This memo tracks a search: for ScAlN2 (P3m1), what biaxial strain in the (0001) plane brings the minimum direct gap to 3.13 eV within 0.03 eV? Each run uses TPSS in VASP. Structural relaxation was done separately and earlier, with PBEsol. We can run the calculations at 0, +0.8, +1.6 and +2.4 % and at no other settings.

Starting point: 0 %, which gives 3.37 eV. Run one was already at the end of the range, and the value was too high. That leaves one direction to go, so the next run used +1.6 %. Result: 3.12 eV. The search ends here, since this is within the tolerance. Total: two runs. Interpolated between runs, the setting for exactly 3.13 eV comes to about +1.536 %.